Which of 9 crystals that contain silver has a band gap of 2.769 eV within 0.080 eV? The band gap is calculated with evGW0@PBEsol in VASP 6.6.1, one candidate at a time. Before the calculations, each structure was relaxed with r2SCAN. Each candidate's mean atomic mass, already known, is listed in the table.

| candidate | structure | mean atomic mass (u) |
|---|---|---|
| Zn2AlAgSe2S2 | Fmm2 | 60.96 |
| Zn2AlAgSeS3 | Cm | 55.10 |
| Zn2AlAgS4 | I-42m | 49.23 |
| AgSnBO4 | I-4 | 43.06 |
| Zn2AlAgSe3S | Cm | 66.82 |
| Ag2BiSbO4 | C2 | 76.31 |
| Zn2AlAgSe4 | I-42m | 72.69 |
| AgSiBO4 | I-4 | 30.11 |
| AgGeBO4 | I-4 | 36.47 |

Previous results for crystals that contain silver link a higher mean atomic mass mostly to a smaller band gap, and the choice is based on this.

For the first candidate, Zn2AlAgSeS3, the band gap is 2.948 eV. Being too high, the result calls for a higher mean atomic mass. Zn2AlAgSe2S2, with 60.96 u, gives 2.705 eV. This result is within tolerance of the target, so this is the crystal sought.